The biaxial strain in the (001) plane at which the mean nearest-neighbour distance of Na3IO (Pm-3m) reaches 2.5776 Å, within 0.0030 Å, is sought by calculations with PBE in VASP. Runs are restricted to -2.4, -1.2, 0, +1.2 and +2.4 %.

The initial calculation is performed at 0 % and yields 2.5657 Å.

Because stretching a crystal usually moves its atoms apart, and the value so far is too low, the search was moved to +1.2 %. A value of 2.5716 Å was found.

A straight-line estimate through the last two points gives about +2.4 %. The nearest available setting is +2.4 %, and it yields 2.5783 Å.

This is within the tolerance, and the search ends after three runs.